Data on YCl3 (single layer): electron affinity versus biaxial strain in its plane

The aim here is to find the biaxial strain in its plane at which the electron affinity of YCl3 (single layer) reaches 2.60 eV within 0.01 eV, using HSE06@PBE calculations in GPAW. Before these calculations, all structures were relaxed with PBE. Runs are available at -1.5, -0.75, 0, +0.75 and +1.5 % and at no other settings, which means the setting in question can only be one of these.

The first run, at 0 %, gives 2.65 eV.

This is too high, and since one run alone does not show which way to go, a second run is made at +1.5 %, giving 2.60 eV.

The result is within the tolerance of the target, which concludes the search.